We ask what biaxial strain in the (110) plane brings the volume per atom of AlAs (zinc blende) to 22.33 Å³, allowing a deviation of 0.04 Å³. The answer is sought through calculations with PBEsol in Quantum ESPRESSO. At our disposal are runs at the settings -2.4, -1.6, -0.8 and 0 % and at no others, and it is within this set that the answer has to be found.

The search opens with a run at 0 %, which gives 22.83 Å³. It is known that stretching a crystal usually gives it more volume. With the current value too high, this fixes the side on which the search must continue, and the run with −0.8 % returned 22.59 Å³. On a linear estimate based on the last two runs the target lies at roughly −1.67 %. Of the settings available, −1.6 % comes closest, and there the result is 22.35 Å³. This lies within the tolerance, and the search ends here.